### The c-axis lattice thermal conductivity at 300 K of GeO2 (rutile) as a function of the biaxial strain in the (110) plane

Which biaxial strain in the (110) plane brings the c-axis lattice thermal conductivity at 300 K of GeO2 (rutile) to 46 W/(m K), within 1 W/(m K), was established by successive PET-OMat-S+D3(BJ) calculations with UPET. Only the settings 0, +0.5, +1 and +1.5 % can be examined, as the runs are restricted to these values.

The search begins at 0 %, where the value is 51 W/(m K). With the first run placed at one end of the range of settings and its result too high, the remaining candidates all lay on one side, and the following run, at +0.5 %, gave 46 W/(m K). This is close enough to the target of 46 W/(m K), and the search ended after two runs.